The question here is at which strain along [1-100] under uniaxial stress the density of NaLiTa2O6 (R3) comes to 7.018 g/cm³, to within 0.010 g/cm³. Calculations with PBEsol in VASP are used to find it. The settings open to us are limited to -3, -1.5, 0, +1.5 and +3 %, so only these can be considered.

Our starting point is −1.5 %. There the result is 7.212 g/cm³. The result is too high. Physics helps with the next choice here: stretching a crystal usually lowers its density. Following this, we move to 0 %, which gives 7.150 g/cm³.

A straight line through the last two runs reaches the target at about +3.2 %. The nearest setting available is +3 %, which gives 7.014 g/cm³. This is within the tolerance, so the search ends here.